### In search of the right biaxial strain in the (0001) plane: the volume per atom of InAs (wurtzite)

The aim here is to find the biaxial strain in the (0001) plane at which InAs (wurtzite) attains a volume per atom of 26.59 Å³, to within 0.09 Å³. The answer comes from calculations with PET-OMAD-S, run in UPET. Calculations are available only at the following settings: -4.5, -3, -1.5 and 0 %.

The search begins at 0 %, where the result is 28.27 Å³. It is well established that stretching a crystal usually gives it more volume. As the current result was too high, the setting −1.5 % was the sensible next choice, and it returned 27.70 Å³.

The two latest results, joined by a straight line, suggest about −4.4 %. At −4.5 %, the closest available value, the calculation gives 26.53 Å³. The result falls within the tolerance, which concludes the search.